# A search for a given effective hole mass among crystals that contain boron

We search 12 crystals that contain boron for an effective hole mass of 2.044 mₑ, within 0.070 mₑ, using PBEsol calculations in VASP, one candidate after another. For each candidate, the band gap was obtained in earlier calculations. The values are collected here.

```
candidate  structure  band gap (eV)
GaIn2B3N6         Cm           1.44
B2Te5           I4/m           0.58
GaSnBO4         Pnma           2.91
BaSc2B2O7        R32           4.27
TiMnB2O6         R-3           0.90
B3Sb2P          P3m1           0.39
AlGaB2N4        Amm2           2.99
AlIn2B3N6       P31m           1.96
Y2Al3BN6          Cm           2.03
LaScB2Se6        R-3           1.44
YAlB2N4          R3m           1.53
KZn2BO3F2        R32           3.39
```

To pick the next candidate, we use a trend seen in earlier results for crystals that contain boron: a larger band gap mostly comes with a larger effective hole mass.

1. As a first candidate, GaIn2B3N6 gives 0.598 mₑ.
2. The result is too low, so the search moves to a larger band gap. For KZn2BO3F2, with 3.39 eV, the value is 2.003 mₑ.

The search among the candidates therefore ends with this crystal, whose result lies within the tolerance.